### Selection from crystals of space group F222 that contain oxygen by lattice parameter c

Among 10 crystals of space group F222 that contain oxygen, a crystal with a lattice parameter c of 18.52 Å, within 0.20 Å, was sought. The lattice parameter c was calculated for one candidate at a time with PBE in VASP. Known values of the mean atomic mass for the candidates are as follows.

```
candidate  mean atomic mass (u)
SnSiO4                       35
HfSiO4                       45
SiCO4                        17
VAlAg4O6                     50
Na4SeSO8                     24
VAlCu4O6                     36
TiSiO4                       23
SiGeO4                       27
Na4VAlO6                     22
ZrSiO4                       31
```

For crystals of space group F222 that contain oxygen, earlier results indicate that the lattice parameter c tends to be larger when the mean atomic mass is higher. This was used to select the next candidate.

The first candidate is SiGeO4, with a lattice parameter c of 15.24 Å. This is below the target, so a crystal with a higher mean atomic mass was chosen next: HfSiO4, whose mean atomic mass is 45 u. It gives 16.58 Å. Since the value falls short of the target, VAlAg4O6 was taken next because of its higher mean atomic mass of 50 u. The result is 18.46 Å. With this result within the tolerance, the search is complete. It required three runs.